Using UPET with PET-OMAD-S, we determine the share of Te replaced by S at which the lattice parameter c of KLiTe (P4/nmm) comes to 7.66 Å, allowing a tolerance of 0.04 Å. Runs are limited to 0, 25, 50, 75 and 100 %, and no intermediate settings are available.

At 50 %, the starting point, the result is 7.29 Å.

As the result is too low and the direction of change is not yet known, a second calculation follows at 0 %. It yields 7.65 Å.

This lies within the tolerance, and the search is complete after two runs in total.